We want the volume per atom of Ca2ZnGe3H2 (Pm) at 17.28 Å³, within 0.03 Å³. Calculations with PBEsol in CP2K 2026.2 tell us which biaxial strain in the (100) plane achieves this. The answer has to come from a fixed set of settings, because runs are possible only at -0.8, 0, +0.8 and +1.6 %.

We start with 0 % and obtain 17.46 Å³. The last value is too high, and stretching a crystal usually gives it more volume. So we step to −0.8 %, where the calculation returns 17.28 Å³. This is within the tolerance, so the search stops here.